Here is a search problem. For Bi2SeO2 (I4/mmm), at which strain along [001] under uniaxial stress does the volume per atom come to 18.944 Å³ within 0.030 Å³? The runs use PBE+D3(BJ) in CP2K. Keep in mind that results can be obtained for 0, +1.5, +3 and +4.5 % only, so those are the settings we can check.

Run one is at 0 % and yields 18.779 Å³. The value so far is too low. Since stretching a crystal usually gives it more volume, the next setting should be +1.5 %. It gives 18.957 Å³. That is within the tolerance of the target, so no further runs are needed. Interpolated between the calculated points, the exact value of 18.944 Å³ falls near +1.39 %.